### How the pressure must be set to reach the wanted Fermi velocity in ZrNbCN (P4/mmm)

Which pressure gives ZrNbCN (P4/mmm) a Fermi velocity of 8.105 ×10⁵ m/s, within 0.020 ×10⁵ m/s? Runs with PBE in CP2K settle this. The geometries used here come from relaxations with PBEsol. We may carry out runs at 0, 4, 8, 12 and 16 GPa and at no intermediate or additional settings.

Starting at 0 GPa, the calculation gives 7.986 ×10⁵ m/s.

Since the first run was already at an end of the range and came out too low, all remaining settings lie on one side. 8 GPa is next and gives 8.190 ×10⁵ m/s.

A linear estimate from the last two runs puts the target near 4.7 GPa. We take the closest setting, 4 GPa, and obtain 8.092 ×10⁵ m/s.

This falls within the tolerance, which ends the search.